Using VASP 6.6.1 and r2SCAN, the ionisation energy of 10 films that contain zinc is calculated one candidate at a time until a value of 5.7 eV within 0.1 eV is found. The calculations were performed on structures relaxed in advance with PBEsol.

The table below lists the band gap of each candidate, taken from earlier calculations.

| candidate | crystal structure | film | band gap (eV) |
|---|---|---|---|
| Zn3CdHgSe5(100) | Imm2 | 4.1 Å | 2.1 |
| Sr2ZnWO6(010) | P2_1/c | 5.6 Å | 3.5 |
| Zn2GeSn2O8(100) | C2/m | 10.4 Å | 2.4 |
| Sr2Zn2SbAsF2(100) | – | 8 Å, Sb at the surface | 0.7 |
| BaZn2As2(101) | I4/mmm | 11.7 Å | 0.7 |
| Zn2Hg2TeS3(11-20) | – | 8 Å, Te at the surface | 1.8 |
| Zn3Hg3Te2Se4(100) | – | 11 Å, Te at the surface | 0.8 |
| ZnSnSb2(110) | I-42d | 8.9 Å | 0.2 |
| K4ZnAs2(11-20) | R-3m | 5.7 Å | 0.8 |
| ZnSiO3(100) | C2/m | 11.8 Å | 2.0 |

For films that contain zinc, earlier results indicate that the ionisation energy is mostly higher where the band gap is larger. Candidates are chosen accordingly.

1. For ZnSiO3(100), the first candidate, an ionisation energy of 6.6 eV is obtained.
2. A smaller band gap is sought because the last value is too high. The candidate Zn2Hg2TeS3(11-20) (1.8 eV) is taken and gives 5.6 eV.

The target of 5.7 eV is met, so this is the crystal that was looked for.